### Search among crystals of space group P3m1 for a crystal with a set density

The question addressed is which of 11 crystals of space group P3m1 has a density of 4.23 g/cm³, within 0.10 g/cm³. The density is calculated one candidate at a time with SCAN in VASP. The table below lists the known mean atomic mass of each candidate.

```
candidate  mean atomic mass (u)
MgGeAs2                    61.7
MgSnAs2                    73.2
GaAlSb2                    85.1
Ge3Sn                      84.1
Pb2SbI                    165.8
Si5Ge2C3                   32.2
In2SbAs                   106.6
TaNbCN                     75.0
MgSnN2                     42.8
AlInAsP                    61.9
MgSiAs2                    50.6
```

Among crystals of space group P3m1, a higher mean atomic mass has mostly been found together with a higher density in earlier results. The choice of the next candidate is guided by this.

1. A first calculation was made for MgSiAs2, giving 3.52 g/cm³.
2. To bring the result up, a candidate with a higher mean atomic mass is needed. The next calculation is for AlInAsP, with a mean atomic mass of 61.9 u, and gives 4.27 g/cm³.

The result matches the target, 4.23 g/cm³, and this crystal is accepted. The search is completed after two runs.